# Search of crystals that contain phosphorus for a wanted formation energy

To find a crystal among 12 crystals that contain phosphorus with a formation energy of -0.74 eV/atom (within 0.08 eV/atom), I calculated candidates one at a time using PBE+U in VASP 6.6.1.

For all candidates, the mean atomic mass is known beforehand:

| candidate | mean atomic mass (u) |
|---|---|
| BaMnP2O7 (P-1) | 33.29 |
| GdMg3AsP2 (P6_3/mmc) | 52.43 |
| Mn3P4O6F6 (I-43m) | 26.25 |
| CsFe2P6O18 (Cm) | 26.61 |
| CaNiP2O7 (P-1) | 24.79 |
| FeNi2P2O8 (P2_1/c) | 27.94 |
| Eu6Ir6P17 (I-43m) | 89.37 |
| Eu3GaP3 (Cmce) | 88.36 |
| LiVP2O7 (P2_1) | 21.07 |
| BaMnP2O8 (P-3m1) | 31.85 |
| Ca2CrPO6 (Cmc2_1) | 25.91 |
| CrNi2P2O9 (Iba2) | 26.81 |

Among crystals that contain phosphorus, a higher mean atomic mass mostly goes with a higher formation energy, at least in earlier results. That is a useful guide here.

I began with Ca2CrPO6 and got a formation energy of -2.96 eV/atom. Since the result is below the target, I picked Eu6Ir6P17, with a higher mean atomic mass of 89.37 u, and got -0.71 eV/atom. With that, the search is over, since this crystal meets the target within tolerance.